A density of 5.57 g/cm³, within 0.01 g/cm³, is targeted for InSe (P6_3/mmc) by varying the biaxial strain in the (0001) plane. All runs were made in GPAW with PBE+D3(BJ). Calculations can be carried out at -0.8, 0, +0.8 and +1.6 % only.

Starting at 0 %, the result is 5.50 g/cm³.

The value so far is too low. Since stretching a crystal usually lowers its density, the next run uses -0.8 %, which gives 5.56 g/cm³.

The target of 5.57 g/cm³ is thus met within tolerance, and the search stops here.